Using UPET with PET-OMat-S, we look for the biaxial strain in the (001) plane at which the density of Ge2SiN4 (I-42d) comes to 5.063 g/cm³, to within 0.009 g/cm³. At settings other than -3.6, -2.4, -1.2 and 0 %, no runs can be done.

With 0 % as the starting point, the value is 4.952 g/cm³. It is known that stretching a crystal usually lowers its density. With the current value too low, that points to -2.4 %, and the run there gives 5.067 g/cm³.

The target of 5.063 g/cm³ is met within the tolerance, and the search is complete after two runs. By interpolation, the setting for exactly 5.063 g/cm³ is roughly -2.32 %.